Searching films that contain silicon for a set net spin moment per atom

Of 12 films that contain silicon, we looked for one with a net spin moment per atom of 1.94 μB to within 0.04 μB, calculating the net spin moment per atom with PBEsol in SIESTA 5.4.2 for one candidate at a time. Earlier calculations had given the density of states near the Fermi level for every candidate, as listed below.

\begin{tabular}{lrrr}
\hline
candidate & crystal structure & film & DOS within 0.2 eV of the Fermi level (states/eV per atom) \\
\hline
FeRu2Si(110) & Heusler & 6.3 Å & 0.95 \\
TiMnSi2(100) & Pmn2\_1 & 3.8 Å & 1.00 \\
Co3Si2(11-20) & P-6m2 & 5.6 Å & 1.10 \\
LaMnSi(100) & P4/nmm & 6.0 Å & 0.91 \\
VMo2Si5Ge(010) & Cm & 6.8 Å & 0.70 \\
FePdSi4(11-20) & R-3m & 3.8 Å & 0.52 \\
HfCoSi(110) & half-Heusler & 10.1 Å & 0.87 \\
VSi2(0001) & – & 8 Å, V at the surface & 0.66 \\
Fe2Si(11-20) & P-3m1 & 5.8 Å & 0.91 \\
CrRu2Si(110) & Heusler & 8.3 Å & 0.92 \\
MnCo2Si(110) & Heusler & 3.9 Å & 0.91 \\
Mn2NiSi(100) & I-4m2 & 3.6 Å & 1.21 \\
\hline
\end{tabular}

In earlier results for films that contain silicon, the net spin moment per atom was mostly larger when the density of states near the Fermi level was higher. The candidates were chosen with this in mind.

1. For the first candidate, VMo2Si5Ge(010), the net spin moment per atom came out as 0.14 μB.
2. The value fell short of the target, so we moved to a higher density of states near the Fermi level and took Co3Si2(11-20) (1.10 states/eV per atom), which gave 0.36 μB.
3. Too low: the next choice was Mn2NiSi(100), whose density of states near the Fermi level was higher at 1.21 states/eV per atom. The result was 1.96 μB.

That matched the target of 1.94 μB, so the search stopped after three runs.